# Locating a crystal of a given surface energy among films with (111) faces

Using PBE in Quantum ESPRESSO 7.5, we calculate the surface energy of 12 films with (111) faces one by one until one reaches 0.952 J/m² within 0.060 J/m². Previous calculations supply the mean nearest-neighbour distance for each candidate, listed here.

| candidate | crystal structure | film | mean nearest-neighbour distance (Å) |
|---|---|---|---|
| Ag3Au(111) | Cu3Au type | 7.2 Å | 2.921 |
| LaPb3(111) | Cu3Au type | 11.5 Å | 3.399 |
| NbIr3(111) | Cu3Au type | 9.1 Å | 2.665 |
| Al(111) | fcc | 21.0 Å | 2.854 |
| VAg3(111) | Cu3Au type | 7.2 Å | 2.876 |
| In2Au(111) | antifluorite | 15.5 Å | 2.888 |
| SrF2(111) | fluorite | 16.9 Å | 2.518 |
| In(111) | bcc | 5.5 Å | 3.193 |
| Fe3Pt(111) | Cu3Au type | 4.3 Å | 2.605 |
| MnZn3(111) | Cu3Au type | 8.8 Å | 2.670 |
| La3Ga(111) | Cu3Au type | 8.6 Å | 3.306 |
| NiSi2(111) | fluorite | 9.4 Å | 2.330 |

The search draws on earlier results for films with (111) faces, in which the surface energy is mostly lower where the mean nearest-neighbour distance is larger.

The first candidate is SrF2(111), and its surface energy comes out as 0.345 J/m². The result falls short of the target. We therefore pick NiSi2(111), whose mean nearest-neighbour distance is smaller at 2.330 Å, and obtain 1.003 J/m². With this result the search finds its crystal and stops after two runs.